We search 12 crystals that contain titanium for a volume per atom of 15.7 Å³, allowing a tolerance of 0.2 Å³. Each candidate is treated individually with VASP at the PBE level.

The following table gives the known mean atomic mass for all candidates.

\begin{tabular}{lr}
\hline
candidate & mean atomic mass (u) \\
\hline
TiNiGe2 (Pmn2\_1) & 62.95 \\
HfTi2MoN4 (P3m1) & 53.28 \\
Ti2Ni3S2 (R-3m) & 47.99 \\
Hf2Ti2Ni4Si7 (I4/mmm) & 58.94 \\
ZrTiSiSnO8 (I-4m2) & 34.49 \\
Li2Ti3NbO8 (R-3m) & 27.03 \\
BaCaTi2O6 (Cmcm) & 36.91 \\
TiNiRuW (P4mm) & 97.87 \\
Ti5Te4 (I4/m) & 83.30 \\
SrTiN2 (P4/nmm) & 40.88 \\
Zr2TiNbSi4 (Pmm2) & 54.45 \\
TiV2Si2C5 (R3m) & 26.60 \\
\hline
\end{tabular}

Earlier results for crystals that contain titanium show that those with a higher mean atomic mass mostly also have a larger volume per atom. This tendency guides the choice of candidates.

The search starts with Hf2Ti2Ni4Si7, which gives 13.6 Å³.

This result is too low, so a crystal with a higher mean atomic mass is chosen next: Ti5Te4, with a mean atomic mass of 83.30 u. It gives 21.7 Å³.

A linear estimate places the target at a mean atomic mass of about 65.26 u. Among the candidates still available, TiNiGe2 (62.95 u) lies nearest and returns 15.1 Å³.

The search ends without a crystal meeting the target of 15.7 Å³. Given the computed values and the selection rule, a suitable crystal should have a mean atomic mass in the range 62.95 u to 83.30 u, yet no untried candidate lies in that range. The nearest value, 15.1 Å³, was obtained for TiNiGe2.